Using LDA in CP2K, I searched for the biaxial strain in the (001) plane at which the density of NiPS3 (C2/m) equals 3.591 g/cm³, within a tolerance of 0.005 g/cm³. Please keep in mind that the runs are restricted to -1, -0.5, 0, +0.5 and +1 %.

The first run, at 0 %, gave 3.639 g/cm³. With the result too high, I relied on the fact that stretching a crystal usually lowers its density. That points towards +0.5 %, which gave 3.614 g/cm³. On a straight line through the two latest runs, the target falls at about +0.96 %. The run at +1 %, the closest available, gave 3.589 g/cm³. The target is therefore reached at +1 %, where the value is 3.589 g/cm³. This required three runs.